### Share of Ge replaced by C required for a given volume per atom of Si3Ge4Sn (Cm)

Calculations with r2SCAN in VASP 6.6.1 were used to establish at which share of Ge replaced by C the volume per atom of Si3Ge4Sn (Cm) comes to 18.1 Å³, with a tolerance of 0.6 Å³. Runs can be carried out at 0, 25, 50, 75 and 100 % and at no other settings.

The search was started at 100 %, where a value of 12.0 Å³ was obtained. The first run was made at the extreme end of the available settings, and its result was too low. Only settings on one side therefore remain, and 75 % was taken next. It gave 14.2 Å³. Joining the last two results by a straight line puts the target at roughly 31 %. At 25 %, the nearest available setting, the result was 19.8 Å³. From a straight line through the last two points, the target is expected at approximately 40 %, so the nearest available setting, 50 %, was used next, giving 16.6 Å³. Neither 25 % nor 50 % gives a result within the tolerance of the target, although 18.1 Å³ lies between the two. No further settings are available between them. The best result is 16.6 Å³, obtained with 50 %, and the target corresponds to about 38 % on a straight line between the two results.